This entry records a search for the biaxial strain in the (0001) plane at which GaIn3AsP3 (R3m) has a density of 4.78 g/cm³, to within 0.01 g/cm³. All runs use GFN1-xTB in tblite 0.8.0. Only the settings -2, -1, 0, +1 and +2 % were available for the calculations.

Starting at 0 %, the calculation yielded 4.72 g/cm³. The present result is too low, and because stretching a crystal usually lowers its density, the appropriate side of the range is clear. The next run, at −1 %, returned 4.78 g/cm³. The result agrees with the target of 4.78 g/cm³ within the tolerance, so no further runs are needed. The search took two runs.